The aim is to find, among 10 crystals of three elements, one with a density of 9.65 g/cm³ within 0.30 g/cm³. Candidates are calculated one at a time with PBEsol in VASP. The mean atomic mass is already known for each candidate and is listed below.

```
candidate  structure  mean atomic mass (u)
V3IrO8          C2/m                    39
LiTlCo2     P6_3/mmc                    82
ZrW3Si4         Pmm2                    94
Rb2Sn2O3        R-3m                    65
CaCrS4      I4_1/amd                    37
YPS4             I-4                    41
Hf3TiN4       P4/mmm                    80
NiIr3Si8        Pmmm                    72
RuMoGe2         P2_1                    86
NaSbTe2       P4/mmm                   100
```

The choice is guided by earlier results for crystals of three elements: in these, a higher mean atomic mass mostly accompanies a higher density. Starting with ZrW3Si4, the result is 10.22 g/cm³. The result exceeds the target, so the search turns to a lower mean atomic mass. With RuMoGe2, whose mean atomic mass is 86 u, the value is 9.75 g/cm³. With the target at 9.65 g/cm³, this result is close enough, and the search concludes with this crystal.